The objective was a surface energy of 2.553 J/m² (tolerance 0.005 J/m²) for Al2RhRu (P4/mmm), adjusted through the thickness of a film with (110) faces. Runs were done in Quantum ESPRESSO with PBEsol. Runs were possible only at 4.2, 6.3, 8.4 and 10.5 Å.

The first run, at 10.5 Å, gave 2.451 J/m². Since the first run was already at the limit of the range and gave too low a value, the remaining settings all lay in one direction. 8.4 Å was selected next. Result: 2.455 J/m². Moving further in the same direction, a run at 6.3 Å yielded 2.459 J/m². The step had not gone far enough. Going on to 4.2 Å gave 2.556 J/m². This satisfied the target value, 2.553 J/m², within the tolerance. The search was stopped after four runs.

All runs from the steps above were collected in the table below, earliest first.

| thickness (Å) | surface energy (J/m²) |
|---|---|
| 10.5 | 2.451 |
| 8.4 | 2.455 |
| 6.3 | 2.459 |
| 4.2 | 2.556 |